Screening crystals of four elements by mean nearest-neighbour distance

The goal here is to find, among 13 crystals of four elements, one with a mean nearest-neighbour distance of 1.95 Å, within 0.03 Å. Candidates were calculated one after another with PBE in VASP. We already know the mean atomic mass for all candidates, as shown below.

```
candidate	mean atomic mass (u)
YScAl2O6 (R3)	28.4
MnAgAsS3 (Cc)	55.7
Sc3Ga2InN6 (C2)	39.4
MnSbSe2I (C2/m)	92.3
GaTlCu2S4 (I-4)	66.2
BaCdBiF (P4/nmm)	119.4
YAl2BSb4 (P3m1)	80.1
Zr2TiWSi4 (Pm)	65.8
ZnAl4CdO8 (C2/m)	29.6
HfTaNbN3 (P3m1)	82.4
LiInCuS3 (Imm2)	46.9
FeRuBi2O6 (R3)	67.1
Ba2SrTi3O9 (P4mm)	43.3
```

Within crystals of four elements, the mean atomic mass and the mean nearest-neighbour distance have mostly risen together in earlier results: a higher mean atomic mass, a larger mean nearest-neighbour distance. That helps decide where to look.

Starting with MnSbSe2I, the calculated mean nearest-neighbour distance is 2.70 Å. The result lies above the target. We therefore moved to a lower mean atomic mass and tried YScAl2O6 (28.4 u), which gives 1.96 Å. The search is finished: this is the crystal that was sought, found after two runs.